For Hf2TiSnS8 (Cm), runs with MACE-MPA-0+D3(BJ) in MACE were used to locate the biaxial strain in the (100) plane that gives a strain normal to the plane of 2.461 % ± 0.200 %. Results exist for the settings -3, -1.5, +1.5 and +3 % only. Intermediate settings were not computed.

At +1.5 %, the initial calculation yields -1.210 %.
As a crystal that is stretched in a plane usually gets thinner across it, and the value obtained so far was too low, the search continued with -1.5 %. The result was 1.211 %.
A straight line through the last two runs reaches the target at about -3.0 %. The nearest available setting is -3 %, which gives 2.342 %.
With this result the target of 2.461 % is met within the tolerance, and the search ends.